Minimum direct gap of In2Si2O7 (C2/m) as a function of biaxial strain in the (100) plane

This section records a search for the biaxial strain in the (100) plane at which the minimum direct gap of In2Si2O7 (C2/m) equals 4.17 eV to within 0.01 eV. All runs used HSE06@PBE in GPAW 26.7.0. I had relaxed the crystal structures with PBE before these calculations. I can only run the calculation at the following settings: 0, +0.75, +1.5 and +2.25 %.

A first calculation at +0.75 % gives 4.36 eV.
This is above the target. To learn which way to go, I made a second run at +1.5 % and obtained 4.27 eV.
Taking the last two runs and joining them by a straight line gives about +2.33 % for the target. Running +2.25 %, the closest available, gives 4.17 eV.
With this result the search is finished, after three runs in total.